The aim here is to find the pressure at which the density of NbSi2 (P6_222) reaches 5.67 g/cm³ within 0.02 g/cm³, using PBE calculations in the unnamed code. Runs are available at -2, -1, 0, 0.9, 2.1, 4.5, 9, 22.5 and 30 GPa and at no other settings, which means the setting in question can only be one of these.

A first calculation at 0 GPa yields 5.60 g/cm³.

It is known that pressure raises the density. With the current value too low, this pointed the search toward 2.1 GPa, and the run there gave 5.67 g/cm³.

This satisfies the tolerance, and the search is complete.